We determine the share of Te replaced by Se at which the mean nearest-neighbour distance of InSbTe3 (single layer) reaches 2.968 Å to within 0.010 Å, using PBE calculations performed with GPAW. The set of settings at which runs were possible comprises 0, 33.3, 50, 83.3 and 100 % and no others.

An initial calculation at 83.3 % yields 2.782 Å. The result falls short of the target. As the direction of the dependence is not yet known, a further run at 100 % is performed, yielding 2.756 Å. The result departed further from the target, so 50 %, on the other side, is tried next. It returns 2.828 Å. The result approached the target without attaining it, and the next setting, 33.3 %, lies further on. It returns 2.872 Å. The last step went in the right direction but not far enough, so the next run is made further on, at 0 %. It gives 2.967 Å. The value thus meets the target of 2.968 Å within the stated tolerance, and the search ends here after five runs.